Screening of crystals that contain indium for a target effective hole mass

Among 11 crystals that contain indium, a crystal with an effective hole mass of 0.260 mₑ, within 0.060 mₑ, is sought. Candidates are calculated one after the other with GLLB-SC in GPAW. The crystal structures had been relaxed with PBEsol before these calculations were made.

The following table lists the minimum direct gap of the candidates, taken from earlier calculations.

| candidate | structure | minimum direct gap (eV) |
|---|---|---|
| LiInTe2 | I-42d | 2.623 |
| YAl2Ga4InN8 | Pm | 2.702 |
| InBO3 | R-3c | 5.742 |
| Al2GaInO6 | R3 | 5.483 |
| Al2Ga5InN8 | I-4m2 | 3.022 |
| Al4GaInP6 | C222 | 2.755 |
| InTlTe2 | I4/mcm | 0.976 |
| GaIn4AsP4 | Cm | 1.163 |
| Al3InP4 | Pm | 2.875 |
| Al3Ga2InP6 | Pm | 2.609 |
| YScGaInN4 | P2/m | 0.935 |

For crystals that contain indium, it is known from earlier results that a larger minimum direct gap mostly goes with a larger effective hole mass. Candidates are chosen with this in mind.

A first calculation was made for Al4GaInP6, giving 0.348 mₑ. Since the result was too high, Al3Ga2InP6 was chosen next for its smaller minimum direct gap of 2.609 eV. A value of 0.336 mₑ was obtained. That is too high, so the next candidate should have a smaller minimum direct gap: GaIn4AsP4, with a minimum direct gap of 1.163 eV. It gives 0.175 mₑ. The search has been concluded without a match. On the basis of the results obtained so far and the rule used to guide the search, the wanted crystal is expected to have a minimum direct gap between 1.163 eV and 2.609 eV, but none of the untried candidates falls in that range. The closest result, 0.336 mₑ, was obtained for Al3Ga2InP6.